A target density among crystals with the zinc-blende structure

Among 13 crystals with the zinc-blende structure, a crystal with a density of 6.65 g/cm³ within 0.30 g/cm³ is sought. The density is calculated for one candidate at a time, with PET-OMat-S in UPET 0.3.1.

Values of mean atomic mass, already known, are tabulated for the candidates below.

| candidate | mean atomic mass (u) |
|---|---|
| TaAs | 127.94 |
| CdSe | 95.69 |
| MnTe | 91.27 |
| GeSn | 95.67 |
| NaI | 74.95 |
| PdGe | 89.53 |
| NbN | 53.46 |
| TaC | 96.48 |
| BN | 12.41 |
| GaP | 50.35 |
| MoC | 53.98 |
| WC | 97.93 |
| ZrS | 61.64 |

Earlier results for crystals with the zinc-blende structure show that those with a higher mean atomic mass mostly have a higher density. For crystals with the zinc-blende structure, this is used to guide the choice.

The search starts with MoC, which gives 6.99 g/cm³. As the last value lies above the target, GaP, with a lower mean atomic mass of 50.35 u, follows. It yields 4.01 g/cm³. A higher mean atomic mass is sought because the last value is too low. The candidate NbN (53.46 u) is taken and gives 6.47 g/cm³. This crystal is therefore the one sought, and the search ends after three runs.